This section searches 8 crystals that contain selenium for one with a band gap of 0.62 eV, to within 0.02 eV. Candidates are calculated one at a time with BLYP in Quantum ESPRESSO. Before these calculations, the structures were relaxed with a different method, LDA.

The known values of the mean atomic mass for the candidates are collected in the following table.

| candidate | structure | mean atomic mass (u) |
|---|---|---|
| Cd6Te3SeS2 | Cm | 100.03 |
| Cd4TeSe3 | P-43m | 101.77 |
| Hg6Te3SeS2 | Cm | 144.12 |
| Mg6Te3SeS2 | Cm | 55.98 |
| Zn6Te3SeS2 | Cm | 76.51 |
| Cd4Te3Se | P-43m | 113.93 |
| Cd2TeSe | P-4m2 | 107.85 |
| CdSe | zinc blende | 95.69 |

For crystals that contain selenium, it is known from earlier results that the mean atomic mass and the band gap mostly move in opposite directions: those with a higher mean atomic mass tend to have a smaller band gap. This served as a guide in choosing.

1. As a starting point, Hg6Te3SeS2 is calculated, giving a band gap of 0.00 eV.
2. The value falls short of the target, and the search therefore moves to a lower mean atomic mass. For Cd4Te3Se, with a mean atomic mass of 113.93 u, the result is 0.63 eV.

Since this lies within the tolerance, the crystal in question is the one sought, and the search stops after two runs.